**Screening crystals of space group Amm2 for effective electron mass**

Which of 11 crystals of space group Amm2 has an effective electron mass of 0.330 mₑ, within 0.030 mₑ? The effective electron mass is calculated with r2SCAN in VASP 6.6.1, one candidate at a time. The following values of band gap come from earlier calculations on the candidates.

\begin{tabular}{lr}
\hline
candidate & band gap (eV) \\
\hline
SrTi3Pb2O9 & 2.402 \\
Ga3AlN4 & 2.656 \\
Sr2NbBiO6 & 3.649 \\
HfGeO4 & 5.051 \\
Mg4AsBrCl4 & 3.021 \\
BaCaSn2O6 & 1.944 \\
Al2In2AsP3 & 1.690 \\
Sc2AlGaAs4 & 0.884 \\
Zn4AlGaAg2Se8 & 1.428 \\
AlGa3As3P & 1.383 \\
TaSn2BiO6 & 2.708 \\
\hline
\end{tabular}

For crystals of space group Amm2, earlier results link the band gap to the effective electron mass: where the band gap is larger, the effective electron mass is mostly larger. The choice of candidates follows this.

The search starts with AlGa3As3P, which gives 0.101 mₑ.

Too low, so the search moves to a larger band gap. SrTi3Pb2O9, with 2.402 eV, gives 0.806 mₑ.

Linear estimation places the target at a band gap near 1.714 eV. Among the candidates left, Al2In2AsP3 lies nearest, at 1.690 eV, and its result is 0.324 mₑ.

This is the crystal that was looked for, and the search ends.